Goal: a density of 16.363 g/cm³ (within 0.010 g/cm³) for TaW2Mo (P2/m), to be reached by adjusting the strain along [010] under uniaxial stress. All runs used EAM in LAMMPS 22 Jul 2025. Only the settings -2, -1, 0, +1 and +2 % were available for runs.

First run at 0 %: 16.438 g/cm³. Result too high. Because stretching a crystal usually lowers its density, the search moved to +1 %, which returned 16.369 g/cm³. The run at +1 % gave 16.369 g/cm³, which met the target of 16.363 g/cm³. This took two runs.